Finding the biaxial strain in the (001) plane that gives CdTe (zinc blende) a chosen minimum direct gap

We want the minimum direct gap of CdTe (zinc blende) to come to 0.49 eV, within 0.01 eV, and ask which biaxial strain in the (001) plane achieves this. The answer comes from PBE calculations in VASP. Only the settings 0, +1.2, +2.4 and +3.6 % are open to calculation, and no values in between can be tried.

Starting at +2.4 %, we find 0.42 eV. The value is too low, but from one run we cannot tell the direction. So we try +3.6 %, which gives 0.35 eV. The last two points, joined by a straight line, reach the target at about +1.2 %. At +1.2 %, the nearest setting, the result is 0.49 eV. This is within the tolerance, and the search ends here after three runs.